Goal: find the biaxial strain in the (010) plane at which the density of BaAg2GeSe3S (Cm) reaches 5.61 g/cm³, within 0.01 g/cm³. Calculations with PET-MAD-S 1.6 in UPET are used to answer this. Only -1.5, -0.75, 0, +0.75 and +1.5 % are available as settings for the runs.

At 0 %, the first calculation returns 5.52 g/cm³.

Current result is too low, and stretching a crystal usually lowers its density. That points to -0.75 %, which comes out at 5.57 g/cm³.

From the last two runs, a linear estimate gives roughly -1.35 %. The closest setting that can be run is -1.5 %, and it yields 5.61 g/cm³.

That is within tolerance, so the search stops here.

All runs described above are listed below in the order they were made.

```
strain (%)  density (g/cm³)
0                      5.52
-0.75                  5.57
-1.5                   5.61
```